### Target volume per atom among crystals of space group Pmn2_1

I look among 10 crystals of space group Pmn2_1 for one with a volume per atom of 11.25 Å³ within 0.80 Å³, calculating each candidate in turn with PET-OMat-S+D3(BJ) in UPET 0.3.1.

I already have the mean atomic mass for every candidate, as listed here.

| candidate | mean atomic mass (u) |
|---|---|
| TaIrS4 | 83.57 |
| CsRbPb2Cl6 | 84.55 |
| FeTeS | 71.83 |
| Al3AsP2 | 36.30 |
| Cu2ZnSnS4 | 54.93 |
| SiGeO4 | 27.45 |
| Li3TaO4 | 33.22 |
| Zn2SeS | 60.45 |
| PbO | 111.60 |
| MgZnTe2 | 86.22 |

For crystals of space group Pmn2_1, a higher mean atomic mass has mostly gone with a larger volume per atom in earlier results, and this guided my choice.

My first calculation is for SiGeO4 and gives 8.72 Å³. That is too low, so I take a crystal with a higher mean atomic mass next: Al3AsP2, with 36.30 u. It gives 21.05 Å³. A linear estimate from the last two results points to a mean atomic mass near 29.27 u. The closest remaining candidate is Li3TaO4, at 33.22 u, which gives 11.10 Å³. With this result, the search is complete. This is the crystal I was after.